We look for the strain along [11-20] under uniaxial stress that brings the band gap of SnSe2 (CdI2 type) to 0.66 eV, allowing a deviation of 0.01 eV. The runs are HSE06 calculations carried out in PySCF 2.15.1. All structures had been relaxed with PBE+D3(BJ) before the properties were calculated with a different method. Calculations are available only at 0, +0.75, +1.5 and +2.25 %, so the answer has to be chosen from among these settings.

At 0 %, the first run gives a value of 0.87 eV.
We started at one end of the available settings, and the value there is too high. Only the settings on the opposite side can help, so the next run uses +1.5 % and yields 0.73 eV.
A linear estimate based on the last two runs gives about +2.25 %. The nearest possible setting, +2.25 %, yields 0.66 eV.
The result agrees with 0.66 eV to within the tolerance, and no further runs are needed.